The task is to find, among 11 crystals of two elements, a crystal whose density is 4.02 g/cm³ to within 0.20 g/cm³. I run PBE+rVV10 calculations in VASP 6.6.1 for one candidate after another.

As a guide, here is the known mean atomic mass of each candidate.

| candidate | mean atomic mass (u) |
|---|---|
| GaN (wurtzite) | 42 |
| Mg3Sb2 (P-3m1) | 63 |
| GaSb (zinc blende) | 96 |
| MoSe2 (P6_3/mmc) | 85 |
| BN (R3m) | 12 |
| PbTe (rock salt) | 167 |
| HgS (zinc blende) | 116 |
| TmS (rock salt) | 100 |
| AlCl (rock salt) | 31 |
| GaAs (wurtzite) | 72 |
| LaTe (rock salt) | 133 |

I choose the next candidate using a trend from earlier results: in crystals of two elements, a higher mean atomic mass mostly comes with a higher density.

My first calculation is for GaAs, and it gives 5.13 g/cm³. That is too high, so I turn to a crystal with a lower mean atomic mass: Mg3Sb2, whose mean atomic mass is 63 u. It gives 3.99 g/cm³. I have found a match: Mg3Sb2 gives 3.99 g/cm³, which meets the target. This took two runs.